The task is to find, among 9 crystals of space group P3m1, one with a c-axis thermal expansion coefficient at 300 K of 21.26 ×10⁻⁶/K to within 0.90 ×10⁻⁶/K. I run PBEsol in VASP for one candidate after another. From earlier calculations I already have the bulk modulus for every candidate:

| candidate | bulk modulus (GPa) |
|---|---|
| Ga2BSb3 | 62.2 |
| Ga2BP3 | 100.3 |
| HfSiC2 | 175.4 |
| Zn2SeS | 71.2 |
| YScGaN3 | 194.9 |
| CaGaSiH | 59.1 |
| Al2GaAs2P | 76.0 |
| BaGaSnH | 42.2 |
| ZrSiC2 | 164.7 |

Earlier results for crystals of space group P3m1 show that those with a higher bulk modulus mostly have a smaller value of c-axis thermal expansion coefficient at 300 K. I use this to choose the next candidate.

1. My first run is for Ga2BSb3, and the result is 6.27 ×10⁻⁶/K.
2. The result is below the target. Next is BaGaSnH, with a lower bulk modulus of 42.2 GPa, which gives 20.72 ×10⁻⁶/K.

The result lies within the tolerance, so this crystal is the one sought.